Which of 10 sheets that contain tungsten has an energy above the bulk of 0.63 J/m², within 0.01 J/m²? To find out, we calculate the energy above the bulk with CHGNet 0.3.0+D3(BJ) in the chgnet package, one candidate at a time.

The mean nearest-neighbour distance of every candidate is known from previous calculations. Here they are:

| candidate | form | mean nearest-neighbour distance (Å) |
|---|---|---|
| WMoSe4 | 2 layers | 2.5334 |
| W2Se3S | single layer | 2.4766 |
| WSeS | 3 layers | 2.4550 |
| ZnWO4 | 2 layers | 1.8814 |
| WMoS4 | 2 layers | 2.4064 |
| W2SeS3 | single layer | 2.4294 |
| WMo2S6 | 2 layers | 2.4056 |
| W2TeS3 | 2 layers | 2.4530 |
| WSe2 | 4 layers | 2.5402 |
| WTeSe | 3 layers | 2.6153 |

Past results for sheets that contain tungsten point the way, since a larger mean nearest-neighbour distance in these crystals has mostly come with a higher energy above the bulk. Our first calculation, for W2TeS3, gives 0.55 J/m². The value lies below the target. A crystal with a larger mean nearest-neighbour distance should help, so WTeSe (2.6153 Å) is next, giving 0.64 J/m². With this result, the search is over: this is the crystal we wanted, found after two runs.